For a set of 9 crystals of three elements, a candidate with a maximum zone-centre phonon frequency without LO shift of 179.8 cm⁻¹, within 8.0 cm⁻¹, was sought. The calculations were performed with UPET and PET-OMat-S, one candidate at a time. Earlier calculations provide the bulk modulus for every candidate. These values are given below.

| candidate | structure | bulk modulus (GPa) |
|---|---|---|
| TaNi6W | P-6m2 | 236 |
| Zr4Si3Ge | P2/m | 103 |
| NbSi4C5 | P3m1 | 198 |
| NbMnFe4 | P-6m2 | 106 |
| NiCuSn8 | C222 | 43 |
| GaIn3Sb4 | P-43m | 37 |
| VMnP2 | P-3m1 | 146 |
| Gd2AgGe2 | P4/mbm | 69 |
| VZn2Au | P4/mmm | 125 |

The choice of the next candidate was based on earlier results for crystals of three elements, according to which a higher bulk modulus is mostly accompanied by a higher maximum zone-centre phonon frequency without LO shift.

A value of 383.1 cm⁻¹ was obtained for the first candidate, VMnP2. Since the value exceeded the target, Gd2AgGe2, with a lower bulk modulus of 69 GPa, was calculated next, yielding 218.2 cm⁻¹. A straight line through the last two results put the target at a bulk modulus of about 51 GPa. Of the candidates left, NiCuSn8 came nearest, at 43 GPa, and gave 173.9 cm⁻¹. With this value, the crystal sought was found, and no further candidates were examined.